## Finding the volume per atom at which PbF2 (fluorite) reaches a given pressure

Consider PbF2 (fluorite). Calculations with HSE06 in VASP are used to find the volume per atom at which its pressure equals -3.2 GPa, to within 0.3 GPa. The setting cannot be varied freely here, because results can be obtained at 17.042, 17.049, 17.297, 18.007 and 18.513 Å³ and at no other values.

Our first run is made at 17.049 Å³, and it gives 2.2 GPa.

At this stage the value is too high. It is known that a smaller volume means a higher pressure, and so the setting 18.007 Å³ should bring the value closer to the target. The run gives -1.7 GPa.

A linear estimate from the last two points puts the target at roughly 18.375 Å³, so the next run is at 18.513 Å³, the nearest setting we can use. It yields -3.4 GPa.

This is within the tolerance of the target, so the search ends here.